**Searching films that contain silver for the desired work function**

This section follows a search through 13 films that contain silver for a work function of 4.08 eV, with a tolerance of 0.04 eV, where each candidate was calculated in turn with PBE in Quantum ESPRESSO 7.5. Earlier calculations give the mean nearest-neighbour distance of every candidate, and these values are collected in the following table.

| candidate | crystal structure | film | mean nearest-neighbour distance (Å) |
|---|---|---|---|
| KBaAg2O4(001) | – | 9 Å, K at the surface | 2.19 |
| CuAgAu2(101) | – | 10 Å, Cu at the surface | 2.72 |
| CuAgSb(100) | – | 8 Å, Ag at the surface | 2.67 |
| AgAu(10-11) | R-3m | 5.0 Å | 2.78 |
| Ag3O4(010) | P2_1/c | 9.3 Å | 2.03 |
| Al2CuAgPt(001) | – | 9 Å, Pt at the surface | 2.51 |
| In2Ag(0001) | – | 7 Å, In at the surface | 2.92 |
| InAgSn(010) | Cm | 10.6 Å | 3.00 |
| InAgAu3(11-20) | P3m1 | 6.9 Å | 2.78 |
| Al2CuAg(100) | Imm2 | 7.3 Å | 2.59 |
| CoCu3Ag(010) | Imm2 | 7.3 Å | 2.54 |
| AlAg(11-20) | WC type | 8.9 Å | 2.71 |
| LiNi2AgP2(100) | – | 8 Å, Ag at the surface | 2.31 |

Earlier results for films that contain silver show that those with a larger mean nearest-neighbour distance mostly have a smaller work function, and this guided the choice of candidates.

For Al2CuAgPt(001), the first candidate, the calculated work function is 4.60 eV. To bring the value down, the search moves to a larger mean nearest-neighbour distance and takes CuAgAu2(101) (2.72 Å), which gives 4.92 eV. With CuAgAu2(101), the value moves away from the target rather than toward it, so the mean nearest-neighbour distance cannot be the whole story. The search therefore continues. Since the result lies above the target, the next candidate has a larger mean nearest-neighbour distance. It is InAgSn(010), at 3.00 Å, and it gives 4.04 eV. This is the crystal the search was looking for, so no further candidates were examined.